This search determines the share of P replaced by Sb that brings the lattice parameter a of AlP (zinc blende) to 5.4966 Å, within 0.0400 Å. Calculations use PBE and are performed in Quantum ESPRESSO. Runs are available only at the following settings: 0, 25, 50, 75 and 100 %.

The first run is made at 50 % and gives 5.8579 Å. The value is too high, and the direction of change is not yet known. A second run at 0 % gives 5.5063 Å. The result agrees with the target of 5.4966 Å within the tolerance. The search is complete after two runs.